At which strain along [0001] under uniaxial stress does the volume per atom of TaVC2 (R-3m) reach 10.03 Å³, within 0.01 Å³? Calculations with PBEsol in GPAW answer this. The available runs use 0, +0.75, +1.5 and +2.25 %, and nothing lies in between.

The first run, at 0 %, gives 9.95 Å³.

At this point the value is too low. The next run uses +0.75 %, because stretching a crystal usually gives it more volume, and it gives 9.99 Å³.

A straight line through the last two runs reaches the target at about +1.50 %. The nearest available setting is +1.5 %, and it gives 10.03 Å³.

This meets the target of 10.03 Å³ within the tolerance, after three runs in total.